Suppose we need the volume per atom of Cr2FeRuN (P4/mmm) to be 10.357 Å³, to within 0.007 Å³. At which pressure does that happen? Calculations with PBEsol in VASP 6.6.1 can tell us. You cannot pick any value you like here. Runs are possible at 0, 1.5, 3 and 4.5 GPa, and at no other settings.

At 3 GPa, the first run comes out at 10.306 Å³. So far the value is too low. Since pressure lowers the volume per atom, the next setting should lie on the side this points to, so we try 1.5 GPa. It gives 10.352 Å³. Here the result matches the target of 10.357 Å³ within the tolerance, and the search ends.